# Target uniaxial stress of NaLaTi2O6 (P4/mmm): search over strain along [110] under uniaxial stress

At which strain along [110] under uniaxial stress does the uniaxial stress of NaLaTi2O6 (P4/mmm) reach -4.078 GPa, within 0.400 GPa? This is determined by calculations with PBEsol in Quantum ESPRESSO. No settings other than -1.6, -0.8, +0.8 and +1.6 % were considered in the calculations.

At -0.8 %, the first run yields -2.103 GPa.

The next run used -1.6 %, which gave -4.228 GPa. This setting was chosen on the side indicated by physics, since more stretching needs more tensile stress and the preceding value was too high.

This value lies within the tolerance, so the search was concluded after two runs.

An interpolation between the runs gives about -1.544 % for exactly -4.078 GPa.